At which share of I replaced by Br does NaI (rock salt) attain a volume per atom of 33.0 Å³, to within 0.3 Å³? This was determined from PET-OMAD-S calculations performed with UPET 0.3.1. Calculations are available only at the following settings: 0, 25, 50, 75 and 100 %.

The first setting, 50 %, gives a value of 29.7 Å³. The value falls short of the target. To establish the direction of change, a second calculation was performed at 75 %, yielding 28.0 Å³.

The straight line through the last two points meets the target at roughly 1 %. We therefore ran 0 %, the nearest available setting, and obtained 32.9 Å³. This lies within the tolerance of the target value, and the search therefore stops here.